We search 10 crystals of space group I4mm for an effective electron mass of 0.4 mₑ, within 0.1 mₑ, calculating one candidate after another with mBJ in VASP. The crystal structures were relaxed beforehand with PBE, a different method from the one used here. Earlier calculations give the minimum direct gap of each candidate. The table below lists them.

```
candidate   minimum direct gap (eV)
TaSbO5                          3.4
KLi2AuO2                        4.4
Lu2AlGa2N5                      2.0
LaLuMgO4                        4.4
YGaInN3                         1.3
YInBN3                          0.8
YAlInN3                         1.8
CaYScO4                         4.9
CaYGaO4                         5.5
LaMgAlO4                        4.0
```

For crystals of space group I4mm, earlier results point to a pattern: when the minimum direct gap is larger, the effective electron mass is mostly larger as well. We choose candidates with that in mind.

We start with LaLuMgO4: 1.7 mₑ. Since that is too high, we choose YInBN3, with a smaller minimum direct gap of 0.8 eV, and obtain 0.4 mₑ. That is close enough to 0.4 mₑ. This crystal is the answer, and the search took two runs.